Tuning the minimum direct gap of Ga2SeS (P-6m2) by strain along [1-100] under uniaxial stress

This protocol describes a search for the strain along [1-100] under uniaxial stress at which the minimum direct gap of Ga2SeS (P-6m2) equals 0.953 eV within 0.020 eV. All runs use revPBE+D3(BJ) in VASP. Before these calculations, all structures were relaxed with PBE+D3(BJ). For this question, only the settings -2, -1, 0, +1 and +2 % are open to us in the runs.

We begin with 0 %, which yields 1.135 eV.

That is too high. With one run we cannot tell which way to go, so a second run is made at +2 %. It gives 0.949 eV.

With this, the target of 0.953 eV is met within the tolerance, and the search stops.